Tuning the maximum zone-centre phonon frequency without LO shift of MgO (rock salt) by strain along [110] under uniaxial stress

At which strain along [110] under uniaxial stress does the maximum zone-centre phonon frequency without LO shift of MgO (rock salt) come to 430.2 cm⁻¹, to within 2.0 cm⁻¹? Calculations with r2SCAN in VASP 6.6.1 are used to find out. Calculations are available only at the following settings: -2.25, -1.5, -0.75 and 0 %.

At -0.75 %, the calculated value is 418.7 cm⁻¹. This is below the target. Since one run does not show which direction to take, a second run is made at -1.5 %. It gives 430.5 cm⁻¹. This meets the target of 430.2 cm⁻¹ within the tolerance, and the search stops here.